Task: find the biaxial strain in the (001) plane at which the strain normal to the plane of YScTa2O8 (P2) reached 1.2 %, within 0.1 %. Calculations were run with SevenNet-l3i5 in SevenNet. Only the settings -1.6, -0.8, +0.8 and +1.6 % were available for runs.

A first calculation at +1.6 % gave -1.3 %. The value so far was too low. Since a crystal that is stretched in a plane usually gets thinner across it, the next run used -0.8 %, on the side this pointed to, and gave 0.6 %.

A straight line through the last two runs reached the target at about -1.56 %. The nearest available setting was -1.6 %, which gave 1.2 %. The search ended here, since the result was inside the tolerance. Total: three runs.

Each run described above is listed here in the order it was done.

```
strain (%)	normal strain (%)
1.6	-1.3
-0.8	0.6
-1.6	1.2
```